**A target transverse speed of sound among crystals of three elements**

Goal: among 10 crystals of three elements, one with a transverse speed of sound of 2.4 km/s, within 0.1 km/s. The transverse speed of sound is calculated per candidate with PBEsol in GPAW. Known values of the mean nearest-neighbour distance from earlier calculations are given for all candidates in the table below.

```
candidate	structure	mean nearest-neighbour distance (Å)
Be3HgS4	P-43m	2.1887
BaHfS3	cubic perovskite	2.6816
CoNiSn2	P4/mmm	2.6946
InCu2Au	P-3m1	2.6746
AlCuPt	Imm2	2.6133
MgAgSn	half-Heusler	2.7867
GaInAs2	P-4m2	2.5190
Cs2PtI6	Fm-3m	2.9757
Al2CS	P3m1	2.0362
CaCdAu2	Heusler	2.9787
```

Earlier results for crystals of three elements suggest a rule. Those with a larger mean nearest-neighbour distance mostly show a lower transverse speed of sound, and this steers the choice. For MgAgSn, the first candidate, the calculation gives 2.0 km/s. We need a higher value and therefore a smaller mean nearest-neighbour distance. The next candidate, InCu2Au (2.6746 Å), yields 1.5 km/s. InCu2Au does not follow the rule of thumb: its result lies further from the target. Other factors besides the mean nearest-neighbour distance matter, so we continue. We need a higher value and therefore a smaller mean nearest-neighbour distance. The next candidate, GaInAs2 (2.5190 Å), yields 2.4 km/s. The search ends with this crystal, which meets the target after three runs.